Among 11 crystals of space group P3m1, we seek one whose effective hole mass is 0.160 mₑ, to within 0.020 mₑ. Each candidate is calculated in turn with r2SCAN, using GPAW. The structures on which these results rest had been relaxed with PBEsol beforehand. For each candidate, the band gap has already been calculated. The table gives these values.

```
candidate    band gap (eV)
MgCdTe2              1.909
Al4Ga2SbAs5          0.316
YGa4BN6              1.958
Mg3Zn2CdSe6          1.882
AlGa2As3             1.306
ScAlInN3             2.142
AlIn2As2P            1.023
ScAl2InN4            2.129
MgZn2Te3             1.960
Mg3Zn2CdS6           2.558
Mg3Zn2CdTe6          1.691
```

Among crystals of space group P3m1, a larger band gap has mostly gone together with a larger effective hole mass in earlier results. We use this tendency to choose among the candidates. We begin with Mg3Zn2CdS6, for which the calculation gives 0.659 mₑ. This is too high, so a crystal with a smaller band gap is taken next: Mg3Zn2CdTe6, with a band gap of 1.691 eV. It gives 0.399 mₑ. Joining the last two results by a straight line, we expect the target at a band gap of roughly 0.894 eV. Among the candidates left, AlIn2As2P (1.023 eV) is nearest, and its result is 0.173 mₑ. This meets the requirement, and the search is complete after three runs.